The question was which of 9 crystals of space group P-43m that contain sulfur would give a band gap of 0.984 eV, with a tolerance of 0.070 eV. Candidates were calculated one after the other with PBE in the unnamed code.

The table below gives the volume per atom for each candidate, taken from calculations made earlier.

```
candidate  volume per atom (Å³)
Zn4Te3S                    27.0
VCu3S4                     20.0
Cu4SO                      16.4
Ag4SO                      22.2
Be4SeS3                    15.2
TaCu3S4                    21.4
Be4Se3S                    16.6
Zn4TeS3                    22.3
NbCu3S4                    21.3
```

We used a trend seen in earlier results for crystals of space group P-43m that contain sulfur: a larger volume per atom mostly went with a smaller band gap.

We started with Zn4TeS3, which gave 1.225 eV. The result was above the target, and we moved to a larger volume per atom with Zn4Te3S (27.0 Å³), which gave 0.958 eV. This was the crystal we had been looking for, and the search ended there.